A worked example: biaxial strain in the (001) plane and the in-plane stress of BiSbTe3 (P2_1/m)

Our question: at what biaxial strain in the (001) plane does the in-plane stress of BiSbTe3 (P2_1/m) reach 0.467 GPa, within 0.060 GPa? We answer it with PBE+D3(BJ) calculations in GPAW 26.7.0. The answer must come from the settings we can actually run. Those are -1, -0.5, +0.5 and +1 %, and only those.

First try: -0.5 %. This gives -0.322 GPa.

We are too low at the moment. Recall that more stretching needs more tensile stress. This points us to +0.5 %, which gives 0.332 GPa.

Right direction, too small a step. We continue to +1 %. There the value is 0.642 GPa.

Here we must stop. The results for +0.5 % and +1 % bracket the target of 0.467 GPa. Yet both miss the tolerance, and there is no setting between them. We report +0.5 % as the closest, with 0.332 GPa. Linear interpolation puts the target near +0.72 %.